We wanted to find the pressure at which the lattice parameter a of HfTiN2 (P4/mmm) came to 3.1181 Å, within 0.0010 Å, and answered this with PET-OMat-S calculations in UPET. Calculations were limited to the settings 0, 2, 4 and 6 GPa.

A first run was made at 4 GPa. It gave 3.1103 Å.

The result so far was too low. Since pressure usually shortens the lattice parameters, the next run used 2 GPa, which gave 3.1182 Å.

With the result inside the tolerance around the target of 3.1181 Å, the search finished after two runs.